From 10 crystals of space group P4/mmm that contain copper, a crystal is to be identified whose elastic constant C44 is 36.6 GPa, within 4.0 GPa. The elastic constant C44 is obtained one candidate at a time from PET-MAD-S 1.6 calculations in UPET. The values of volume per atom from earlier calculations are collected in the following table.

```
candidate   volume per atom (Å³)
LiCuH2                      7.13
InCuAu2                    16.96
TaAl6Cu                    15.11
Al3CuRu2                   13.15
LiCuCl2                    16.53
NbCu2Pt                    14.38
Cs2CuBiCl6                 29.87
Rb2CuBiF6                  18.31
TiCuRu2                    13.70
CuIr2W                     14.04
```

The choice is guided by earlier results for crystals of space group P4/mmm that contain copper: where the volume per atom is larger, the elastic constant C44 mostly takes a smaller value. The first crystal calculated is CuIr2W, with a result of 169.5 GPa. As the value exceeds the target, the next candidate should have a larger volume per atom. This is Cs2CuBiCl6, at 29.87 Å³, which gives 11.6 GPa. The value is too low. Taking Rb2CuBiF6 next, whose volume per atom is 18.31 Å³ and thus smaller, gives 11.7 GPa. To raise the result, the search moves to a smaller volume per atom: TaAl6Cu, with 15.11 Å³, gives 35.9 GPa. This lies within the tolerance, and the crystal is accordingly the one sought.